We search 15 crystals that contain sulfur for one with a minimum direct gap of 2.2 eV (to within 0.1 eV), calculating candidates one by one with RPBE in SIESTA 5.4.2. We used structures previously relaxed at the PBE level.

The candidates and their known mean atomic mass are as follows.

| candidate | structure | mean atomic mass (u) |
|---|---|---|
| Li4SnS3O | Cmc2_1 | 29 |
| Na2In2S3 | C2/m | 53 |
| LaTa2AlS8 | Cm | 65 |
| Cd2HgSeS2 | P3m1 | 95 |
| Mg2ZnCdS4 | P3m1 | 44 |
| Pb6SeS5 | P-3m1 | 124 |
| Li4TiS3O | Cmc2_1 | 21 |
| Li4GeS3O | Cmc2_1 | 24 |
| Cd5Se4S | R3m | 91 |
| Zr3HfS8 | P-42m | 59 |
| Mg2ZnCd4S7 | R-3m | 56 |
| Mg3Cd3Te2SeS3 | P31m | 70 |
| LuAlS3 | C2/m | 60 |
| Zr2HfGeS8 | Pmm2 | 58 |
| Zn5Se2S3 | R3m | 58 |

Since earlier results for crystals that contain sulfur mostly pair a higher mean atomic mass with a smaller minimum direct gap, we choose candidates accordingly.

The first candidate is Zn5Se2S3, with a minimum direct gap of 1.8 eV.

The result is below the target. Next is Mg2ZnCdS4, with a lower mean atomic mass of 44 u, giving 2.2 eV.

This crystal fits the search, and no further candidates need to be checked.